### Finding the pressure that gives MgZnW2O8 (P2) the wanted lattice parameter a

We want to know at what pressure the lattice parameter a of MgZnW2O8 (P2) comes to 4.667 Å, give or take 0.008 Å. To find out, we run MACE-MPA-0 in MACE 0.3.16. The available settings are 0, 4, 8 and 12 GPa. Nothing in between can be computed.

Our starting point is 0 GPa, with a result of 4.740 Å. We know that pressure usually shortens the lattice parameters. With the current value too high, that points towards 8 GPa, and the run there gives 4.647 Å.

The runs at 0 GPa and 8 GPa bracket the target. We go to 4 GPa, between them, and get 4.689 Å. Between 4 GPa and 8 GPa there is no further setting to try, and neither of them lands within the tolerance of the target. Of the two, 8 GPa comes closest with 4.647 Å. If we draw a straight line between the results, 4.667 Å is reached at about 6.1 GPa.

The following table gives each run mentioned so far, in the order in which it was made.

```
pressure (GPa),a (Å)
0,4.740
8,4.647
4,4.689
```